We want to find, among 11 single layers, a crystal with an effective hole mass of 0.673 mₑ, allowing 0.030 mₑ either way. The effective hole mass is calculated for one candidate after another with LDA in GPAW. Before these calculations, the crystal structures had been relaxed with a different method, PBEsol. Before we start, it helps to look at the band gap of each candidate, which is known from earlier calculations.

| candidate | band gap (eV) |
|---|---|
| MoTe2 | 1.15 |
| AgBiP2Se6 | 1.31 |
| As2Se2S | 1.61 |
| W3Se2S4 | 1.90 |
| AgBiSb2Se6 | 0.42 |
| GeSnSb4Te8 | 0.52 |
| MoSe2 | 1.57 |
| Mo2Te2SeS | 1.25 |
| GaIn2Sb3Se9 | 0.72 |
| HfSeS | 0.54 |
| AgBiAs2Se6 | 0.61 |

Earlier results for single layers show that those with a larger band gap mostly have a larger effective hole mass. We can use this to guide our choice. We start with AgBiAs2Se6. The calculation gives 0.203 mₑ. Too low. The next candidate should have a larger band gap, so we take MoTe2, at 1.15 eV, and get 0.669 mₑ. We are now close enough to the target of 0.673 mₑ, and this crystal is the one we wanted.